**Searching crystals of space group R3m for a target band gap**

One at a time, 11 crystals of space group R3m are calculated with r2SCAN+rVV10 in VASP until one gives a band gap of 0.23 eV within 0.02 eV. Prior to these calculations, the geometries were relaxed using rVV10.

For every candidate, mean atomic mass is known in advance:

| candidate | mean atomic mass (u) |
|---|---|
| GeSb2Te2Se2 | 104 |
| CdSiTe2Se | 95 |
| GeSb2Te4 | 118 |
| SnBiSbTe4 | 137 |
| BaSnTeSe2 | 108 |
| GeBiSbTe4 | 131 |
| GeBi2Te4 | 143 |
| SnBiSbSe4 | 109 |
| Ge2C3 | 36 |
| GeSb2S4 | 63 |
| SnPbTeSe2 | 122 |

Guided by earlier results for crystals of space group R3m, in which a higher mean atomic mass mostly accompanies a larger band gap, the search picks candidates accordingly.

1. The first candidate, SnBiSbTe4, gives a band gap of 0.42 eV.
2. Since the value is too high, GeSb2Te2Se2 is tried next, having a lower mean atomic mass of 104 u. It yields 0.44 eV.
3. For GeSb2Te2Se2, the value departs from the target despite the guidance from mean atomic mass. Other factors evidently matter, and the search goes on. Next is GeSb2S4, whose mean atomic mass of 63 u is lower. Its result is 0.22 eV.

This identifies the crystal sought, which concludes the search.